Our goal is a volume per atom of 33.860 Å³ for HgCdTe2 (P-4m2), within 0.030 Å³, and the setting we can change is the strain along [100] under uniaxial stress. We find it by running Stillinger-Weber calculations in LAMMPS. Before we look for an answer, keep in mind that calculations can only be run at a fixed set of settings, namely -2, -1, 0, +1 and +2 %.

As a starting point we choose +2 %, and the calculation gives 34.085 Å³.
Let us use what we know from physics. The current value is too high, and stretching a crystal usually gives it more volume. That points us toward +1 %, and the calculation gives 33.964 Å³.
A linear estimate from the last two runs puts the target at about +0.1 %. The nearest setting we can use is 0 %, which gives 33.840 Å³.
This is close enough to the target of 33.860 Å³, so the search ends after three runs.